## Matching a target band gap among crystals of four elements

The target was a band gap of 1.869 eV, within 0.100 eV, among 9 crystals of four elements. Each candidate was calculated separately with LDA in GPAW. Before these calculations, all structures had been relaxed using PBE.

The candidates and their known values of mean atomic mass were as follows.

| candidate | structure | mean atomic mass (u) |
|---|---|---|
| Fe2CuAuBi2 | P-4m2 | 131.69 |
| Sr2HfTiO6 | P4mm | 49.76 |
| Li8SiGeO8 | Amm2 | 15.79 |
| Al2GaInS6 | Cm | 43.09 |
| LaAl2BiO6 | P-3m1 | 49.78 |
| Al7Cu3Ir2Ru2 | P4mm | 69.01 |
| Ba3Ti2SnO9 | Pmm2 | 51.36 |
| HfSiGe2O6 | P4/mmm | 44.78 |
| TiCoCuRu | P4mm | 67.85 |

For crystals of four elements, earlier results showed that the band gap was mostly smaller where the mean atomic mass was higher. The search made use of this. The first candidate, LaAl2BiO6, gave a band gap of 2.118 eV. The value lay above the target. Ba3Ti2SnO9, with a higher mean atomic mass of 51.36 u, was calculated next and gave 1.852 eV. This was the crystal that had been looked for, and the search ended.